We look for the share of Zr replaced by Ti at which Zr (fcc) has an entropy at 298 K of 39.8 J/(K·mol of atoms), within 0.4 J/(K·mol of atoms), using PBEsol in VASP 6.6.1. Keep in mind that runs can be done only at 0, 25, 50, 75 and 100 %.

Starting at 75 %, we get 37.2 J/(K·mol of atoms).

The value is below the target. Since one run gives no direction, we try 25 % next, which gives 41.5 J/(K·mol of atoms).

A linear estimate from the last two runs puts the target near 45 %. We run at 50 %, the closest setting available, and get 39.7 J/(K·mol of atoms).

That is within the tolerance, which ends the search after three runs.